Calculations with PBE in Quantum ESPRESSO 7.5 were used to find the biaxial strain in the (001) plane giving LiPN2 (I-42d) a minimum optical phonon frequency of 312.7 cm⁻¹, within 2.0 cm⁻¹. The set of settings was fixed in advance at -1.5, -1, -0.5 and 0 %, so runs could be made at these values only.

The first run, at 0 %, gave 308.6 cm⁻¹. With the first run already at the end of the available settings and its result too low, only one side was left to search. The run at -1 % followed and gave 326.6 cm⁻¹. The target lay between the results at -1 % and 0 %, so the next run was made at -0.5 %, between the two. It gave 317.6 cm⁻¹. The search ended without a match. The settings -0.5 % and 0 % are neighbours, and their results bracketed 312.7 cm⁻¹, yet both fell outside the tolerance. The nearest was 0 %, at 308.6 cm⁻¹. Linear interpolation between them placed the target at about -0.23 %.